Selecting among films with (010) faces by electron affinity

This section identifies which of 16 films with (010) faces reaches an electron affinity of 0.9 eV to within 0.1 eV. Each candidate is calculated in turn with HSE06 in VASP. Earlier calculations provide the band gap of each candidate, listed as follows.

```
candidate        crystal structure    film  band gap (eV)
SnPb4TeSe4(010)                R3m   8.7 Å           1.42
MgHgS2(010)                     Cm  10.3 Å           2.66
CaAl2O4(010)                P2_1/m   3.8 Å           5.08
CdSiN2(010)                 Pna2_1  16.7 Å           2.72
SrN6(010)                     Fddd   8.6 Å           4.81
AlGa2As2P(010)                Imm2  17.8 Å           1.58
CaO2(010)                     C2/c   8.9 Å           3.18
Sr2ZnBiP(010)               P2_1/m   8.9 Å           1.28
Ag2SiTe3(010)               Cmc2_1  11.4 Å           1.51
ThZrTiO6(010)                   Cm   7.8 Å           5.05
Ba2ZnAsN(010)               P2_1/m   8.3 Å           1.34
BaMgF4(010)                 Cmc2_1  21.9 Å           8.57
InAlN2(010)                 Pna2_1  16.6 Å           2.55
NbAlO4(010)               P2_12_12   7.4 Å           3.92
Li2O(010)                     Pnma   7.7 Å           3.86
Mg2CdSe3(010)                   Cc   6.3 Å           3.18
```

The choice of candidates follows a trend from earlier results for films with (010) faces: a larger band gap mostly comes with a smaller electron affinity.

For InAlN2(010), the first candidate, the electron affinity comes out as 3.7 eV. To lower the result, we select BaMgF4(010), with a larger band gap of 8.57 eV. Its value is 0.9 eV. It is the crystal that was looked for, and the search ends here.